Problem: find the strain along [0001] under uniaxial stress for which the mean nearest-neighbour distance of Mg2ZnO3 (P-3m1) equals 2.1071 Å within a tolerance of 0.0008 Å. Calculations use SevenNet-l3i5+D3(BJ) in SevenNet. Consider only -3.6, -2.4, -1.2 and 0 %, since runs at any other setting are not possible here.

The first run, at -3.6 %, gives 2.0972 Å.

The value so far is too low. Since stretching a crystal usually moves its atoms apart, the next setting is -2.4 %. It gives 2.1007 Å.

A straight line through the last two runs reaches the target at about -0.2 %. The nearest available setting is 0 %, which gives 2.1087 Å.

The target lies between the results at -2.4 % and 0 %. The next run is therefore at -1.2 %, between them. It gives 2.1046 Å.

The target 2.1071 Å is bracketed by the adjacent settings -1.2 % and 0 %, but no setting gives a result within the tolerance. Of the two, 0 % is closer, at 2.1087 Å. A linear estimate places the target at about -0.5 %.